The density of states near the Fermi level is to be 0.414 states/eV per atom, within 0.020 states/eV per atom, for one of 12 crystals that contain mercury. Candidates are calculated singly with PBEsol, using GPAW 26.7.0. We begin with the mean nearest-neighbour distance of each candidate, known from earlier calculations.

```
candidate          structure  mean nearest-neighbour distance (Å)
TaHgO3      cubic perovskite                                2.166
Hg2TeSe               P4/mmm                                2.921
Cu2HgPbS4              I-42m                                2.354
Hg2Pt                 P4/mmm                                2.786
Hg3Sb2                 Pn-3m                                2.926
SrHgN               P4_2/mmc                                2.347
Co3NiCu3Hg             P-6m2                                2.485
Li3Hg                  Fm-3m                                2.810
HfHg2            cubic Laves                                2.970
SrTlHg2              Heusler                                3.260
NiHgF3      cubic perovskite                                2.169
MnHgSeS                 P3m1                                2.449
```

Among crystals that contain mercury, a larger mean nearest-neighbour distance has mostly gone with a higher density of states near the Fermi level in earlier results, and we use this to choose.

1. Starting with MnHgSeS, the calculated density of states near the Fermi level is 0.076 states/eV per atom.
2. The value is too low. Moving to a larger mean nearest-neighbour distance, Hg2TeSe (2.921 Å) gives 0.529 states/eV per atom.
3. A linear estimate from the last two results gives a mean nearest-neighbour distance of roughly 2.801 Å. The closest remaining candidate is Li3Hg, at 2.810 Å, which gives 0.411 states/eV per atom.

That is close enough to the target, so this crystal is the answer.